Which of 12 crystals of space group P6/mmm has a Debye temperature of 318.5 K, within 30.0 K? We calculate the Debye temperature for one candidate at a time, with r2SCAN in GPAW 26.7.0.

From earlier calculations we already know the volume per atom for each candidate:

| candidate | volume per atom (Å³) |
|---|---|
| Li2Zn | 15.158 |
| LaAl3Ag2 | 19.842 |
| ScB2 | 10.058 |
| VB2 | 7.810 |
| TaB2 | 9.140 |
| HfB2 | 9.924 |
| Ti | 16.974 |
| Zr | 23.071 |
| WB2 | 8.759 |
| YB2 | 12.119 |
| MnB2 | 7.939 |
| Li2Pt | 13.530 |

For crystals of space group P6/mmm, earlier results suggest that the Debye temperature is mostly lower when the volume per atom is larger. We let this guide the search.

1. First comes YB2: 794.4 K.
2. That is too high, so the next crystal should have a larger volume per atom: LaAl3Ag2, with 19.842 Å³. It gives 367.2 K.
3. Since the value is too high, the next candidate has a larger volume per atom: Zr with 23.071 Å³, giving 323.7 K.

That matches 318.5 K closely enough, and we have found our crystal.